Among 12 crystals that contain aluminium, we look for one whose Young's modulus lies within 4 GPa of 75 GPa. The calculations use UPET 0.3.1 at the PET-OMat-S level, one candidate at a time. Values of volume per atom from earlier calculations are available for all candidates:

```
candidate              volume per atom (Å³)
AlGaAu (half-Heusler)                  19.0
Al5As3P2 (Cm)                          22.4
AlCo2Ni (Pmmm)                         11.4
Al3Ga2As2P3 (Cm)                       21.9
ZrAlC2 (P4/mmm)                        11.7
Al3GaSbAs2P (Cm)                       24.4
Al3Ni3CuPt (P4mm)                      12.4
Al4As3P (P3m1)                         22.8
AlBP2 (R3m)                            16.2
AlGa5As5P (Pm)                         23.3
Al2NiPt (Heusler)                      13.5
AlGa3Sb3P (R3m)                        27.6
```

For crystals that contain aluminium, earlier calculations indicate that a lower Young's modulus mostly accompanies a larger volume per atom. The candidates are ranked accordingly.

The search starts with AlGa5As5P. Its Young's modulus comes out at 99 GPa. Too high. The next choice is Al3GaSbAs2P, whose volume per atom of 24.4 Å³ is larger, and it yields 92 GPa. From the last two results, a linear estimate places the target at about 27.1 Å³ in volume per atom. Among those left, AlGa3Sb3P is nearest, with 27.6 Å³, and returns 77 GPa. As this falls within the tolerance, the search ends with this crystal after three runs.